At which biaxial strain in the (10-10) plane does the volume per atom of MgZn5O6 (P3m1) come to 12.464 Å³, within 0.010 Å³? Calculations with PBE, run in VASP, are used to answer this. The available settings are limited to -0.8, 0, +0.8 and +1.6 %.

A first run at 0 % gives 12.368 Å³. The value so far is too low. Since stretching a crystal usually gives it more volume, +1.6 % was run next. It gave 12.560 Å³. The last two runs, joined by a straight line, point to about +0.80 %. At +0.8 %, the nearest available, 12.464 Å³ is obtained. This result lies within the tolerance, so no further runs are needed. Total: three runs.